**A search among crystals with the rock-salt structure for a crystal with a given mean nearest-neighbour distance**

Aim of this experiment: find, among 12 crystals with the rock-salt structure, one with a mean nearest-neighbour distance of 3.25 Å (tolerance 0.04 Å). Method: rSCAN in GPAW, one candidate after the other. The following table gives the known mean atomic mass of the candidates.

| candidate | mean atomic mass (u) |
|---|---|
| HfN | 96 |
| InC | 63 |
| YSe | 84 |
| NbC | 52 |
| TlBr | 142 |
| LaS | 85 |
| LuS | 104 |
| CaS | 36 |
| BiTe | 168 |
| GeSe | 76 |
| PbTe | 167 |
| BaSe | 108 |

Previous results for crystals with the rock-salt structure suggest a rule we can use here: a higher mean atomic mass mostly comes with a larger mean nearest-neighbour distance. We pick candidates accordingly.

We start with HfN and obtain a mean nearest-neighbour distance of 2.26 Å.

The value falls short of the target. A candidate with a higher mean atomic mass is PbTe (167 u), and its result is 3.27 Å.

This value matches the target of 3.25 Å, so the crystal is the one sought, and we stop here.